**Tuning the maximum zone-centre phonon frequency without LO shift of HfSe2 (single layer) by biaxial strain in its plane**

At what biaxial strain in its plane does the maximum zone-centre phonon frequency without LO shift of HfSe2 (single layer) reach 225.81 cm⁻¹, within 0.80 cm⁻¹? Calculations with PBEsol in Quantum ESPRESSO 7.5 were used to find out. Calculations are available only at the following settings: -0.8, 0, +0.8 and +1.6 %.

At 0 %, the starting point, the result is 227.57 cm⁻¹.

The value is above the target. With only one point the direction is not yet known, so we tried +0.8 % next and got 223.50 cm⁻¹. Here the available settings are simply too coarse. The target of 225.81 cm⁻¹ falls between neighbouring settings 0 % and +0.8 %, and neither result is within the tolerance. Interpolating in a straight line gives about +0.35 %. The closest actual result is 227.57 cm⁻¹, for 0 %.